To find the thickness of a film with (11-20) faces at which the surface energy of ZnSnN2 (R3m) is 1.203 J/m², within 0.008 J/m², I ran a series of calculations with MACE-MPA-0 in MACE. Bear in mind that the calculations can be set up at 5.1, 6.8, 8.5 and 10.2 Å and at no other settings.

At 6.8 Å, the first calculation came out at 1.074 J/m².

This was below the target, but with only one run I could not tell which direction to take, so I tried 5.1 Å next and got 1.206 J/m².

Since this lies within the tolerance, the search was complete after two runs.